Our task is to find, among 13 crystals that contain yttrium, a crystal whose band gap is 3.555 eV, within 0.200 eV. We use r2SCAN in the unnamed plane-wave code and calculate one candidate after another.

Earlier calculations give us the volume per atom of every candidate, listed here:

```
candidate           volume per atom (Å³)
YPO4 (I4_1/amd)                     12.0
LaYGa2O6 (P4/mmm)                   11.3
LuY3O6 (Cm)                         13.3
YScInN3 (Imm2)                      12.9
YNbCd2O6 (Fm-3m)                    14.0
Y2Pt2GeSn (P-4m2)                   23.1
YCuSeO (P4/nmm)                     16.4
YZrHf2 (Pmm2)                       24.6
Y2Sc6CN (Fm-3m)                     20.6
YCu5 (P6/mmm)                       14.5
La2YAl3O9 (P4/mmm)                  10.6
Y2Ga8Cu (P4/mmm)                    18.3
YAl2GaN4 (Pm)                       12.4
```

Here is a helpful pattern from earlier results: among crystals that contain yttrium, the band gap mostly falls as the volume per atom rises. So we let the volume per atom guide our choice.

First we calculate YCuSeO and get a band gap of 1.767 eV.

Too low. So we look for a smaller volume per atom and choose YAl2GaN4, at 12.4 Å³. Its result is 2.578 eV.

The value is below the target. We move to a smaller volume per atom and pick La2YAl3O9, with 10.6 Å³, which gives 3.763 eV.

Following a straight line through the two latest results, we want a volume per atom near 10.9 Å³. LaYGa2O6, with 11.3 Å³, is the closest one left. It gives 3.563 eV.

This is the one we were after, with the target of 3.555 eV met, and the search ends after four runs.